Among 16 crystals of three elements, we search for one with a shear modulus of 134 GPa within 5 GPa, calculating each candidate separately with PET-OMat-S in UPET.

The table below lists the volume per atom of every candidate, taken from earlier calculations.

```
candidate         structure  volume per atom (Å³)
Si2Ge5C               P-42m                19.627
Zn4SeS3               P-43m                21.021
Ta2WC3                 Cmcm                10.978
Al3InNi4              Im-3m                12.980
TiNiGe         half-Heusler                15.124
Li8Se3S               Pm-3m                17.370
GaB3P4                 Amm2                13.891
VWC                  Pna2_1                11.809
Al2AsP                 P3m1                22.159
In3AsP2              C222_1                27.468
ScZrPt4               F-43m                17.646
LiPd2Bi              P4/mmm                17.937
LaAlO3     cubic perovskite                11.062
AlCoIr2                P3m1                13.529
Co3RuSi8               Cmmm                13.573
Li5InP               P4/mmm                17.798
```

Earlier results for crystals of three elements show that those with a larger volume per atom mostly have a lower shear modulus. This was used to guide the choice of the next candidate. In3AsP2 is calculated first, with a result of 29 GPa. Too low, so a crystal with a smaller volume per atom is tried: LiPd2Bi, at 17.937 Å³, which gives 16 GPa. The result of LiPd2Bi goes against the rule of thumb and lies further from the target, so the volume per atom does not explain everything. The search continues. Since the value is too low, the next candidate is Ta2WC3, with a smaller volume per atom of 10.978 Å³. Its result is 183 GPa. A straight line through the last two results puts the target at a volume per atom of about 13.020 Å³. Of the remaining candidates, Al3InNi4 comes nearest (12.980 Å³), and it gives 61 GPa. A straight line through the last two results suggests a volume per atom near 11.782 Å³. Of those remaining, VWC (11.809 Å³) is closest, and it gives 136 GPa. This crystal is therefore the one the search was looking for.